Goal: the pressure that brings the mean nearest-neighbour distance of BN (zinc blende) to 1.5540 Å, within 0.0005 Å. Each run is a calculation with PET-MAD-S 1.6 in UPET 0.3.1. Runs are possible only at the following settings: 0, 2, 4 and 6 GPa.

The run at 0 GPa comes out at 1.5609 Å.

So far the result is too high. It is known that pressure usually brings the atoms closer together. That points to 4 GPa as the next setting, and it gives 1.5553 Å.

That moved toward the target without reaching it. Going further, to 6 GPa, gives 1.5526 Å.

The available settings do not allow a result within the tolerance of the target. The two neighbours 4 GPa and 6 GPa bracket the target of 1.5540 Å, but both miss it. The better of them is 4 GPa, with 1.5553 Å. Drawing a straight line between their results, the target is reached at about 5.0 GPa.

Below is the full list of these runs, in the order in which they were run.

| pressure (GPa) | mean nearest-neighbour distance (Å) |
|---|---|
| 0 | 1.5609 |
| 4 | 1.5553 |
| 6 | 1.5526 |